Calculations with rev-vdW-DF2, run in CP2K 2026.2, are used to find the strain along the line at right angles to a shortest lattice vector under uniaxial stress at which GeSnBi4Te8 (single layer) has a band gap of 0.53 eV to within 0.01 eV. All structures were relaxed with PBE before these calculations. Only the following settings can be calculated: 0, +0.75, +1.5 and +3 %.

The first run, at 0 %, gives 0.68 eV. An extreme setting was tried first and gave too high a value. The remaining options all lie on one side, so +0.75 % comes next: 0.65 eV. From the last two runs, a linear estimate places the target at roughly +3.75 %. The run at +3 %, the nearest setting, yields 0.53 eV. The result is close enough to the target, and no further runs are needed.